The search covers 10 sulfur-doped crystals that contain selenium. Goal: a maximum gap near the Fermi level of 1.04 eV, within 0.09 eV. Each candidate is run separately with PBEsol in VASP. For each candidate, earlier calculations have already given the change in volume per atom:

| candidate | crystal structure | defect | change in volume (%) |
|---|---|---|---|
| MgCd5Te3Se3 | P3m1 | S-doped, cell of 36 atoms | -1.914 |
| Cd4TeSe3 | Cm | S-doped, cell of 32 atoms | -0.769 |
| PbPSe3 | P2_1/c | S-doped, cell of 40 atoms | -0.268 |
| MgSe2O5 | Pbcn | S-doped, cell of 32 atoms | -0.913 |
| Ca2TeSe | P4/mmm | S-doped, cell of 32 atoms | -0.606 |
| NaInSe2 | R-3m | S-doped, cell of 28 atoms | -0.940 |
| BaCu2Se2 | I4/mmm | S-doped, cell of 25 atoms | -1.046 |
| BeSe | zinc blende | S-doped, cell of 54 atoms | -0.632 |
| Na5H7Se4O18 | P-1 | S-doped, cell of 34 atoms | 5.671 |
| Zn4CdSe5 | R3m | S-doped, cell of 30 atoms | -0.880 |

Earlier results for sulfur-doped crystals that contain selenium show that a larger change in volume per atom mostly goes with a larger maximum gap near the Fermi level. This guides the choice. Starting with S-doped BaCu2Se2 gives 0.28 eV. Below target, so S-doped PbPSe3 is chosen for its larger change in volume per atom of -0.268 %. It yields 1.58 eV. Joining the last two results by a straight line points to a change in volume per atom of roughly -0.591 %. S-doped Ca2TeSe lies nearest with -0.606 % and yields 1.39 eV. Too high. A crystal with a smaller change in volume per atom comes next: S-doped NaInSe2, at -0.940 %. It gives 1.09 eV. At 1.09 eV, S-doped NaInSe2 is close enough to 1.04 eV. This took four runs in all.